For Al5CuWMo (P4/mmm), the goal is a mean nearest-neighbour distance of 2.6488 Å within 0.0040 Å, and SevenNet-0 calculations in SevenNet 0.13.0 are used to find the biaxial strain in the (001) plane that achieves it. Because the runs could be performed only at -1.6, -0.8, 0, +0.8 and +1.6 %, the search for the wanted value is restricted to these settings.

The search opens with a run at +1.6 %, which gives 2.7268 Å. The value so far was too high. Because stretching a crystal usually moves its atoms apart, the next run used +0.8 %, which gave 2.7053 Å. Drawing a straight line through the last two results places the target near −1.30 %. The run at −1.6 %, the nearest possible setting, gives 2.6409 Å.

The target lies between the results at −1.6 % and +0.8 %, so the next run is at 0 %, between the two. It gives 2.6850 Å. Since the target falls between the values at −1.6 % and 0 %, we try −0.8 %, which lies in between, and obtain 2.6624 Å. No setting reached the target. The neighbouring settings −1.6 % and −0.8 % bracket 2.6488 Å, but neither result falls within the tolerance. The closer of the two is −1.6 %, at 2.6409 Å, and a straight line between the two results reaches the target at about −1.31 %.